This search runs through 10 crystals that contain vanadium, one MS2 calculation in VASP at a time, until a degree of spin polarisation near the Fermi level of 39.5 %, within 2.0 %, turns up. All calculations start from crystal structures that PBEsol has already relaxed.

The mean atomic mass of every candidate is already known, as the table below lists.

```
candidate          mean atomic mass (u)
NbVSe4 (Cmmm)                        77
NbVO4 (Cmmm)                         35
VMnP2Br2 (Pm)                        55
TiVCu3Pb3 (P4mm)                    114
VCuTeO (P4/nmm)                      65
VMnBi2Br2 (Pm)                      114
TaVO4 (Cmmm)                         49
La2VFeS6 (Fm-3m)                     58
La2VCuO6 (P4/mmm)                    49
V2Cu3Ir3 (P-4m2)                    109
```

Earlier results for crystals that contain vanadium show that those with a higher mean atomic mass mostly have a lower degree of spin polarisation near the Fermi level. This trend guides the choice of candidates. For VMnP2Br2, the first candidate, the calculation returns 49.0 %. Since the value lies above the target, we choose VCuTeO for its higher mean atomic mass, 65 u. Its result is 68.4 %. The result for VCuTeO moves away from the target, against the rule of thumb, so the mean atomic mass is not all that counts. The search continues. To bring the value down, we try V2Cu3Ir3, with a mean atomic mass of 109 u, which is higher. It returns 63.0 %. That is too high, so we pick a crystal with a higher mean atomic mass: TiVCu3Pb3, with 114 u. It gives 38.3 %. The result meets the target of 39.5 %, so this crystal is the answer.